At which biaxial strain in the (001) plane does the strain normal to the plane of GeO2 (P4_2/mnm) reach 1.12 %, within 0.10 %? We answer this with PBE calculations in VASP 6.6.1. Calculations are available only at -1.6, -0.8, +0.8 and +1.6 %.

At -0.8 %, the result is 0.51 %. With the value too low, the next step follows from physics: a crystal that is stretched in a plane usually gets thinner across it. Hence -1.6 %, giving 1.05 %. This meets the target of 1.12 % within tolerance, ending the search after two runs.